Screening crystals of three elements by minimum direct gap

Problem: which of 13 crystals of three elements has a minimum direct gap of 2.91 eV, within 0.20 eV? The minimum direct gap is calculated with GLLB-SC in GPAW, one candidate at a time. Before these calculations, the structures were relaxed with PBE. The candidates, with their known mean atomic mass:

| candidate | structure | mean atomic mass (u) |
|---|---|---|
| SrHfO3 | I4/mcm | 62.8 |
| MgSiAs2 | I-42d | 50.6 |
| Cd2TeSe | R3m | 107.8 |
| Ga6AsP5 | Pmm2 | 54.0 |
| AgBiO2 | P6_3/mmc | 87.2 |
| SrZrO3 | Amm2 | 45.4 |
| ZnPtSe2 | C2/m | 104.6 |
| CsAg3O2 | P-3m1 | 81.4 |
| TaCu3S4 | P-43m | 62.5 |
| ScAl3N4 | Pm | 22.7 |
| Tl2SnCl6 | Fm-3m | 82.2 |
| Na2WO4 | spinel | 42.0 |
| Zn3CdF8 | Pm-3m | 38.4 |

In earlier results for crystals of three elements, the mean atomic mass and the minimum direct gap mostly move in opposite directions: a higher mean atomic mass, a smaller minimum direct gap. This trend guides the search among the candidates.

We start with Zn3CdF8. The result is 6.12 eV. Too high. Next is a crystal with a higher mean atomic mass, namely CsAg3O2 (81.4 u), which gives 2.92 eV. The result is within the tolerance, so this is the crystal that was looked for.